At which strain along [0001] under uniaxial stress does the volume per atom of AlGaO3 (R-3) come to 9.36 Å³? We accept results within 0.01 Å³. The calculations use PBE in Quantum ESPRESSO 7.5. Only the following settings are possible for the runs: -1.2, 0, +1.2 and +2.4 %.

The first result, at +1.2 %, is 9.49 Å³. The value so far is too high. We know that stretching a crystal usually gives it more volume. So the next run used -1.2 %. It gave 9.36 Å³. The run at -1.2 % gives 9.36 Å³. This meets the target of 9.36 Å³. It took two runs in total.